For AlGa3P4 (P-43m), we look for the share of P replaced by As at which the band gap comes to 1.07 eV, within 0.03 eV. Each run is a calculation with PBEsol in VASP. Calculations are available only at the following settings: 0, 25, 50, 75 and 100 %.

At 0 %, the first calculation gives 1.48 eV.

Since the first run already sat at one end of the range of settings and its value was too high, the remaining candidates all lie on one side of it. Of these, 50 % comes next, and it gives 1.15 eV.

Since the last step helped but did not go far enough, the next run is at 75 %. It gives 1.02 eV.

The results for 50 % and 75 % enclose the target of 1.07 eV. These two settings are neighbours, so there is nothing in between to try, and neither result lies within the tolerance. The closest result is the one for 75 %, namely 1.02 eV. On a straight line between the two, the target corresponds to roughly 65 %.